Exercise: adjusting the share of Si replaced by Ge to set the mean nearest-neighbour distance of TiSi2 (Fddd)

For TiSi2 (Fddd), which share of Si replaced by Ge gives a mean nearest-neighbour distance of 2.60 Å, to within 0.01 Å? Calculations with r2SCAN, run in VASP, will tell us. Calculations are possible at 0, 25, 50, 75 and 100 %, but not at any setting in between.

Starting at 50 %, we obtain 2.58 Å. The result is below the target. To find which way to go, we make a second run at 100 %, which gives 2.62 Å. A linear estimate from the last two runs puts the target at about 75 %. The nearest setting we can use is 75 %, giving 2.60 Å. As this falls within the tolerance, we stop the search, having made three runs in total.